## Screening crystals that contain iron by maximum zone-centre phonon frequency without LO shift

To identify which of 14 crystals that contain iron has a maximum zone-centre phonon frequency without LO shift of 297.67 cm⁻¹ within 3.00 cm⁻¹, we calculate the candidates one at a time with EAM in LAMMPS.

We collect the volume per atom of the candidates, taken from earlier calculations, in the following table.

```
candidate	structure	volume per atom (Å³)
FeNi7	Fm-3m	10.976
Fe4Pt	I4/mmm	11.665
FeNi2Pd	Pmm2	12.229
Fe8Ni3Cu	P-3m1	11.529
Fe6Co5Ni	Pmmm	11.397
Fe3Co3Ni4Pd2	Cm	11.883
Zr2FeAu3	R-3m	18.098
Fe2Co3Ni3	R-3m	11.281
FeCoPd2	Cmmm	13.229
Fe8Co7Pd	P4/mmm	11.582
Fe6Co2NiPt3	Amm2	11.946
FeCo2Ni4Au	Pmm2	11.769
FeNi2Pd	R3m	12.249
Fe3Co	Immm	11.535
```

We rely on earlier results for crystals that contain iron, in which a larger volume per atom mostly accompanies a lower maximum zone-centre phonon frequency without LO shift, to select among the candidates.

The search begins with Fe8Ni3Cu, which yields 280.29 cm⁻¹. Since the result is too low, the next candidate has a smaller volume per atom. For FeNi7 (10.976 Å³), we obtain 318.60 cm⁻¹. A linear estimate from the last two points suggests a volume per atom near 11.278 Å³. The closest remaining candidate is Fe2Co3Ni3, at 11.281 Å³, giving 281.25 cm⁻¹. Search terminated without result. From the results so far and the search rule, the sought crystal should have a volume per atom between 10.976 Å³ and 11.281 Å³. None of the untried candidates falls in this interval. Closest value obtained: 281.25 cm⁻¹, for Fe2Co3Ni3.